We want to know at which strain along [0001] under uniaxial stress the volume per atom of SnBiSbSe4 (R3m) reaches 27.30 Å³, within 0.02 Å³. We answer this with r2SCAN calculations in VASP. Runs are available at -2, -1, 0, +1 and +2 % and at no other settings.

Starting at 0 %, we get a result of 27.34 Å³. The value obtained so far is too high. Since stretching a crystal usually gives it more volume, the next run uses −2 %, which gives 27.15 Å³. The target lies between the results at −2 % and 0 %, so the next run is at −1 %, between them. It gives 27.25 Å³. We therefore have to stop without a setting that meets the target. The results for −1 % and 0 % bracket the target of 27.30 Å³, but both miss the tolerance. 0 % comes closest, giving 27.34 Å³. A straight line between the two results crosses the target at about −0.4 %.